# On the share of Ti replaced by Zr required for a specified density in TiO (P-62m)

At which share of Ti replaced by Zr does the density of TiO (P-62m) come to 7.0 g/cm³, within a tolerance of 0.1 g/cm³? Calculations with HSE06, carried out in the unnamed plane-wave code, are used to answer this. Runs were possible at 0, 16.7, 50, 83.3 and 100 % only, and the discussion below is confined to these settings.

Beginning at 0 %, the first run returns 5.3 g/cm³. The value obtained at the extreme setting used first is too low. This leaves only the settings on one side to be examined, beginning with 50 %, for which the calculation gives 6.2 g/cm³.

From the last two runs, a linear estimate gives about 94 %. Of the available settings, 100 % lies closest, and it yields 7.0 g/cm³. At 100 %, the calculation gives 7.0 g/cm³, which satisfies the target of 7.0 g/cm³. In total, three runs were required.